This search looks for a crystal with an elastic constant C12 of 42.2 GPa, within 4.0 GPa, among 12 crystals that contain zinc. The elastic constant C12 is calculated with MACE-MPA-0+D3(BJ) in MACE, one candidate at a time.

Each candidate has a mean nearest-neighbour distance from earlier calculations. These values are collected in the following table.

```
candidate    structure  mean nearest-neighbour distance (Å)
HgZnTe2         P6_3mc                                2.699
MgZnGe2O6           R3                                1.909
ZnSe            P4/nmm                                2.523
Zn4Si3GeSb8        P-4                                2.601
Mg3ZnGe2O8       P-3m1                                1.863
ZnSnO2            P4mm                                2.074
CaZn3O4           R-3m                                2.196
ZnWO4            F-43m                                1.828
MgZnCd2S4         P3m1                                2.436
MgZn2Se3          P3m1                                2.477
MgZnSe2            R3m                                2.494
MgZn3CdTe5         R3m                                2.685
```

The choice of candidates is guided by earlier results for crystals that contain zinc. In these, the elastic constant C12 is mostly lower when the mean nearest-neighbour distance is larger.

1. Candidate one is CaZn3O4. It yields 128.4 GPa.
2. The value exceeds the target. A crystal with a larger mean nearest-neighbour distance is chosen next: HgZnTe2, at 2.699 Å. It gives 39.1 GPa.

This is the crystal the search was looking for. It was found after two runs.